### Volume per atom of SrTiAl2O6 (R32) as a function of pressure

For SrTiAl2O6 (R32), we searched for the pressure at which the volume per atom equals 10.21 Å³ to within 0.02 Å³, using rigid-ion Morse as implemented in LAMMPS. The setting can take only the values 0, 1.5, 3 and 6 GPa, and no other values were available for the calculations.

At 0 GPa, the first calculation yields 10.57 Å³.

Our value is too high. We know that pressure lowers the volume per atom, so the next setting to try is 1.5 GPa, and it yields 10.47 Å³.

Fitting a straight line to the last two points gives an estimate of about 5.4 GPa. The next run is at the nearest available setting, 6 GPa, and gives 10.20 Å³.

This is within the tolerance of the target, and the search ends here.